Question: at which biaxial strain in the (0001) plane does the mean nearest-neighbour distance of InGeTe3 (P-31m) reach 2.635 Å, within 0.001 Å? Answered by calculations with r2SCAN+rVV10 in VASP. Settings that can be run are limited to -0.5, 0, +0.5 and +1 %.

Initial setting 0 %. Result: 2.632 Å. With the value too low, +0.5 % is taken next, since stretching a crystal usually moves its atoms apart. Obtained: 2.636 Å.

The target was 2.635 Å, and this result is within tolerance. Done. By interpolation between the runs, the exact value 2.635 Å corresponds to about +0.375 %.